Which of 13 crystals that contain zirconium has a transverse speed of sound of 3.670 km/s, within 0.070 km/s, is determined by calculating the transverse speed of sound of one candidate at a time with PBEsol in the unnamed code.

Earlier calculations give the following values of volume per atom for the candidates.

```
candidate	volume per atom (Å³)
ZrTaNb2N4 (P-6m2)	10.723
Zr6C5 (C2/m)	13.946
ZrHfTi4N6 (C2/m)	10.080
ZrHfO4 (Pmmn)	11.020
ZrVSiC (P4/mmm)	13.662
ZrZnN2 (P3m1)	12.064
ZrCo2 (cubic Laves)	13.116
ZrTiO4 (Pmc2_1)	18.403
Zr2SiN3 (P-3m1)	10.422
Mg2Zr3TiO10 (Cm)	12.856
ZrAlNi2 (P6_3/mmc)	14.250
ZrGeO4 (Pmn2_1)	11.072
BaZr2PbO6 (Fm-3m)	14.411
```

For crystals that contain zirconium, earlier results indicate that the transverse speed of sound is mostly lower where the volume per atom is larger. This trend is used to select the next candidate. ZrHfTi4N6 is calculated first. Its transverse speed of sound is 4.931 km/s. The result is too high. The next candidate therefore has a larger volume per atom: ZrAlNi2, at 14.250 Å³, which gives 3.136 km/s. The last two results, taken on a straight line, reach the target at a volume per atom of approximately 13.009 Å³. The candidate closest to this value is ZrCo2 (13.116 Å³), for which the result is 3.371 km/s. A linear estimate from the last two results puts the target near a volume per atom of 11.673 Å³. The nearest remaining candidate is ZrZnN2 (12.064 Å³), which yields 3.675 km/s. The result agrees with the target of 3.670 km/s within the tolerance, and this crystal is therefore the one that was sought.